We looked for a crystal among 12 crystals of three elements whose maximum zone-centre phonon frequency without LO shift is 554.8 cm⁻¹, within 20.0 cm⁻¹, calculating one candidate at a time using PBE+D3(BJ) in CP2K 2026.2.

Previous calculations already provide the volume per atom for all candidates. They are collected in the table.

```
candidate         volume per atom (Å³)
CdPbS2 (R3m)                      30.4
SnPbI4 (P2/m)                     41.9
Al4AsP3 (R3m)                     20.9
GaAlAs2 (R3m)                     22.9
GaInSe2 (P6_3mc)                  27.2
CdHgS2 (R3m)                      25.7
Al2PN (P-4m2)                     14.7
RbAgBr2 (P-3m1)                   31.1
In3Sb2P (I-4m2)                   32.0
AgSbS2 (R-3m)                     20.9
LaAgO2 (R-3m)                     19.6
ZnPbTe2 (P-4m2)                   36.9
```

Within crystals of three elements, the volume per atom and the maximum zone-centre phonon frequency without LO shift have mostly moved in opposite directions in earlier results: a larger volume per atom, a lower maximum zone-centre phonon frequency without LO shift. That helps decide where to look.

The search begins with In3Sb2P, which gives 271.9 cm⁻¹.

The value falls short, which points to a crystal with a smaller volume per atom. Next is Al2PN (14.7 Å³), giving 538.0 cm⁻¹.

That matches the target of 554.8 cm⁻¹, and the search ends with this crystal.